Tuning the band gap of Si2Ge3SnN8 (Pm) by strain along [100] under uniaxial stress

The aim was to find the strain along [100] under uniaxial stress at which the band gap of Si2Ge3SnN8 (Pm) reached 2.081 eV, within 0.008 eV. This was done with PBEsol calculations in VASP. Runs could be performed only at 0, +0.8, +1.6 and +2.4 %.

The first run, at 0 %, gave 2.177 eV. At the outermost setting the value was too high. This left the settings on one side only, and of these +1.6 % was taken next. It gave 2.084 eV. This was within the tolerance, and the search ended there.